Here we search 12 crystals that contain aluminium for a refractive index of 2.140, to within 0.050. Each candidate is calculated in turn with r2SCAN, using the unnamed plane-wave code.

The table below shows each candidate's band gap, as found in earlier calculations.

| candidate | structure | band gap (eV) |
|---|---|---|
| AlInP2 | P-4m2 | 1.9 |
| NaAlO2 | R-3m | 5.9 |
| Ba2TaAlO6 | Fm-3m | 4.1 |
| ScAl2N3 | P3m1 | 3.3 |
| AlCuS2 | P6_3/mmc | 1.7 |
| Al3CuAs2Se2 | P-4m2 | 1.4 |
| AlCuSe2 | I-42d | 1.5 |
| Na2Al2SeS3 | C2 | 4.0 |
| SrAl2Ge2O8 | P-3 | 4.6 |
| Al2In2AsP3 | Pmm2 | 1.7 |
| Al3SbAs2 | I-4m2 | 1.5 |
| AlSbO3 | R3m | 3.6 |

The choice is guided by a trend seen earlier for crystals that contain aluminium: those with a larger band gap tend to have a lower refractive index. Candidate one is AlInP2, and it gives 2.889. The result is above the target. Moving to a larger band gap, we try Na2Al2SeS3 (4.0 eV), which gives 1.975. A straight line through the last two results puts the target at a band gap of about 3.6 eV. Of the crystals left, AlSbO3 comes nearest, at 3.6 eV, and gives 2.160. That is a match, which ends the search after three runs.